Finding the strain along [0001] under uniaxial stress that gives ZnTe (wurtzite) a target volume per atom

Task: find the strain along [0001] under uniaxial stress at which the volume per atom of ZnTe (wurtzite) reaches 27.91 Å³, within 0.02 Å³. Each run calculates the volume per atom with PET-OMat-S+D3(BJ) in UPET 0.3.1. Calculations can be run at -3, -2, -1 and 0 % and at no other settings.

The first run, at −1 %, gives 28.06 Å³.

With the value too high, the search moves toward −3 % because stretching a crystal usually gives it more volume. That run gives 27.75 Å³.

A straight line through the last two runs reaches the target at about −2.0 %. The nearest available setting, −2 %, gives 27.91 Å³.

The target is met at −2 %, with 27.91 Å³.